### Biaxial strain in the (110) plane as a means of fixing the density of V3As (Pm-3n)

Target: a density of 7.350 g/cm³ ± 0.007 g/cm³ for V3As (Pm-3n). Parameter varied: biaxial strain in the (110) plane. Method: PBEsol, VASP 6.6.1. Only the settings 0, +0.5, +1 and +1.5 % are available for the calculations.

At 0 % the first result is 7.398 g/cm³. At this stage the result is too high, and stretching a crystal usually lowers its density. Setting +0.5 % is therefore run next. It gives 7.354 g/cm³. This meets the target of 7.350 g/cm³ within the tolerance, and the search stops here.